Search over the strain along [11-20] under uniaxial stress for a target uniaxial stress of ZnS (P6_3mc)

The aim is a uniaxial stress of 0.46 GPa for ZnS (P6_3mc), within 0.20 GPa. The strain along [11-20] under uniaxial stress required is searched for with Stillinger-Weber in LAMMPS 22 Jul 2025. No settings other than -2, -1, +1 and +2 % were considered in the runs.

The search is started at +2 %, which gives 1.24 GPa. It is known that more stretching needs more tensile stress. As the current value is too high, −1 % is run next and gives −0.71 GPa. From the last two runs, a straight line suggests about +0.8 %. The closest setting available is +1 %, which yields 0.56 GPa. With this, the tolerance is satisfied. In total, three runs were made.